# Matching a prescribed transverse speed of sound within crystals of space group Amm2

Among 11 crystals of space group Amm2, one with a transverse speed of sound of 2.06 km/s within 0.07 km/s is sought. Candidates are calculated one after another using MACE-MPA-0 in MACE. Values of mean nearest-neighbour distance for the candidates, obtained in earlier calculations, are collected in the table below.

\begin{tabular}{lr}
\hline
candidate & mean nearest-neighbour distance (Å) \\
\hline
Ba2TiPbO6 & 2.1503 \\
MgZn2CdO4 & 2.0164 \\
Zr3Ta5N8 & 2.2218 \\
GaIn3SbAs3 & 2.6500 \\
SrSc4PbO8 & 2.1628 \\
Hf2Ta3N5 & 2.2374 \\
Ta5Nb3N8 & 2.2076 \\
Zr3Ru2MoSi3 & 2.5861 \\
Co2Cu3AgSn2 & 2.6191 \\
Al3BP3N & 1.9776 \\
Ti4Cr4CN7 & 2.0305 \\
\hline
\end{tabular}

Earlier calculations on crystals of space group Amm2 indicate that mean nearest-neighbour distance and transverse speed of sound mostly move in opposite directions: a larger mean nearest-neighbour distance usually accompanies a lower transverse speed of sound. The candidates are chosen accordingly.

1. For the first candidate, Al3BP3N, the calculation gives 4.25 km/s.
2. This is too high, so a crystal with a larger mean nearest-neighbour distance is taken next: GaIn3SbAs3, whose mean nearest-neighbour distance is 2.6500 Å. It gives 1.95 km/s.
3. A straight line through the last two results places the target at a mean nearest-neighbour distance of about 2.6178 Å. Of the remaining candidates, Co2Cu3AgSn2 comes closest (2.6191 Å) and gives 2.04 km/s.

This crystal thus meets the target of 2.06 km/s within the tolerance and ends the search after three runs.